Using GPAW with LDA, candidates among 12 crystals of four elements are calculated one by one until one has a band gap of 2.513 eV, within 0.100 eV. All calculations start from structures relaxed with HSE06+D3. Listed below is the mean atomic mass of every candidate, known in advance.

| candidate | structure | mean atomic mass (u) |
|---|---|---|
| Bi6Te3Se2S4 | Cm | 128.2 |
| H4SeCN2 | Pmc2_1 | 15.4 |
| CuAgC4N6 | Amm2 | 25.3 |
| Bi2TeSeS | C2/m | 131.3 |
| Bi4Te3SeS2 | Cm | 136.2 |
| Bi6Te3Se4S2 | P-1 | 134.4 |
| ZrWMoO8 | P3m1 | 45.4 |
| CuAgC4N6 | C2/m | 25.3 |
| W2TeSe2S | P3m1 | 114.2 |
| Bi6Te3Se4S2 | C2/m | 134.4 |
| Bi4TeSe3S2 | Cm | 126.5 |
| ZrHfTi2S8 | P-1 | 51.8 |

Choice of candidate uses a trend from earlier results: among crystals of four elements, those with a higher mean atomic mass mostly have a smaller band gap.

For Bi2TeSeS, taken first, the band gap is 0.313 eV. The result is below target. Next comes CuAgC4N6 (C2/m), whose mean atomic mass is lower at 25.3 u, and it gives 2.581 eV. Match found. The search ends with this crystal.